# Finding the biaxial strain in the (001) plane at which KF (rock salt) reaches a target band gap

Here the task is to tune the biaxial strain in the (001) plane until the band gap of KF (rock salt) is 5.983 eV, within 0.020 eV. The runs are done with PBEsol in VASP 6.6.1. The settings you can choose from are -1.5, 0, +1.5 and +3 %, and nothing in between can be run.

The first run, at 0 %, gives 6.127 eV. We are above the target. To find out which direction helps, we run at -1.5 % as well, which gives 6.234 eV. A straight line through the last two runs reaches the target at about +2.0 %. The nearest available setting is +1.5 %, which gives 5.985 eV. This lies within the tolerance of the target, so no further runs are needed.